Which of these 15 crystals of space group Cm that contain sulfur has a minimum direct gap of 0.4 eV, to within 0.1 eV? We work through them one at a time with LDA in VASP. From earlier calculations we already know the formation energy of every candidate. Here they are:

| candidate | formation energy (eV/atom) |
|---|---|
| Mg2ZnSeS2 | -1.20 |
| Cd6Te3SeS2 | -0.47 |
| Zn5CdSe3S3 | -0.72 |
| Li2MgSiSe3S | -1.04 |
| ZnSn2SeS2 | -0.54 |
| Mg7Te5SeS | -0.97 |
| Cd6TeSe2S3 | -0.55 |
| GaInS3 | -0.65 |
| Mo2SeS3 | -1.00 |
| Cs2Zn2Sb2SeS5 | -0.81 |
| ZnPb2SeS2 | -0.56 |
| Zn2HgSeS2 | -0.61 |
| Cs2Cd2Sb2SeS5 | -0.72 |
| Cs2Hg2Sb2SeS5 | -0.60 |
| Zn7Te5SeS | -0.47 |

Among crystals of space group Cm that contain sulfur, a higher formation energy mostly goes with a smaller minimum direct gap, according to earlier results. This tells us where to look first.

Our first calculation is for Li2MgSiSe3S: 2.5 eV. That is too high, so next we take a crystal with a higher formation energy: Cd6Te3SeS2, whose formation energy is -0.47 eV/atom. It gives 0.4 eV. That is within the tolerance, so this is the crystal we were looking for.